The target is a change in volume per atom of -1.5 % for VMoN2 (P4/mmm), with a tolerance of 0.2 %. Runs with PET-OMAD-S in UPET are made at different values of the pressure until it is met. Runs can be carried out at 5, 10, 15 and 20 GPa, and at no other setting.

The initial run is made at 15 GPa and gives -4.4 %. The value so far falls short of the target. To find the direction, a second run is made at 5 GPa, which gives -1.5 %. This lies within the tolerance of the target, and the search ends.